Search of crystals that contain oxygen for a target density

The search covers 16 crystals that contain oxygen. Target: a density of 6.520 g/cm³, tolerance 0.100 g/cm³. Each candidate is calculated separately with LDA in SIESTA 5.4.2.

Each candidate's mean atomic mass is available in advance, as listed:

```
candidate	mean atomic mass (u)
Sr2ZrO4 (I4/mmm)	47.2
RbAlC2O6 (R-3)	23.2
Sr3PbO4 (I4mm)	66.8
GeO2 (CdI2 type)	34.9
In2O (Pn-3m)	81.9
W3MoO12 (I4mm)	52.5
InAsO4 (Cmmm)	42.3
PbBiClO2 (Cmcm)	96.7
Sr2TiSnO6 (I4/m)	43.8
CaSeO4 (I4_1/a)	30.5
AlInO3 (R3)	38.0
ZrHfTiGeO8 (I-4)	43.2
AuMo2SbO8 (P2)	53.2
ZrTiO4 (I4_1/a)	33.8
Zr2HfTiO8 (Pm)	44.7
NbWO5 (I4mm)	51.0
```

Within crystals that contain oxygen, earlier results link a higher mean atomic mass to a higher density in most cases. The selection relies on this.

Candidate 1: GeO2. Result: 5.482 g/cm³. The result is below the target, so the next candidate has a higher mean atomic mass: NbWO5, at 51.0 u. It gives 4.697 g/cm³. The rule of thumb fails for NbWO5, whose result moved away from the target. The mean atomic mass is not the sole influence. Further candidates follow. To raise the value, a crystal with a higher mean atomic mass is taken: In2O, at 81.9 u. Its result is 6.468 g/cm³. This crystal meets the target of 6.520 g/cm³ within tolerance. The search ends after three runs.